The aim of this search is to find the biaxial strain in the (0001) plane at which the density of Si5PbN8 (R-3m) reaches 5.604 g/cm³, within 0.030 g/cm³. Each run is an r2SCAN calculation in the unnamed code. The set of settings for which runs can be carried out is fixed to 0, +1.5, +3 and +4.5 %.

A first run is made at 0 %. It gives 5.811 g/cm³. So far the value is too high. It is known that stretching a crystal usually lowers its density, and this points to +3 % as the next setting. The run there returns 5.539 g/cm³. Since the results at 0 % and +3 % lie on either side of the target, the next run is placed between them, at +1.5 %. It gives 5.673 g/cm³. No available setting meets the tolerance. The neighbouring settings +1.5 % and +3 % give results on either side of 5.604 g/cm³, and of the two, +3 % comes closest with 5.539 g/cm³. Interpolating linearly between them places the target near +2.3 %.